Using PBE in VASP, we look for the pressure at which the lattice parameter a of MgZnO2 (P3m1) comes to 3.2359 Å, with a tolerance of 0.0040 Å. We can only run the calculations at 0, 5, 10 and 15 GPa.

The first run, at 0 GPa, gives 3.2999 Å. The current value is too high, and pressure usually shortens the lattice parameters. The next setting is therefore 5 GPa. It returns 3.2642 Å.

Drawing a straight line through the last two results, we place the target at about 9.0 GPa. At 10 GPa, the nearest setting we can use, the result is 3.2360 Å. The search stops here, with three runs in total, because this value matches 3.2359 Å closely enough.